We search 8 crystals of space group P3m1 for a minimum direct gap of 1.80 eV, allowing 0.06 eV. The minimum direct gap of each candidate is computed separately with HSE06 in VASP 6.6.1. Before these calculations, all structures were relaxed with a different method, PBEsol.

We start from the mean atomic mass of each candidate, already available and shown below.

| candidate | mean atomic mass (u) |
|---|---|
| Zn2Cd2Te2SeS | 90 |
| Ga2InSb2As | 95 |
| NaLi5P2 | 15 |
| SrAlGeH | 47 |
| AlInP2 | 51 |
| MgZn3TeS3 | 56 |
| MgCd5Se3S3 | 77 |
| CuSbS2 | 62 |

Earlier results for crystals of space group P3m1 show that those with a higher mean atomic mass mostly have a smaller minimum direct gap. This guides the choice of candidates.

First, Zn2Cd2Te2SeS: the result is 1.65 eV.

The result falls short of the target. We move to a lower mean atomic mass and take MgCd5Se3S3 (77 u), which yields 1.79 eV.

The result is close enough to 1.80 eV, and this crystal completes the search.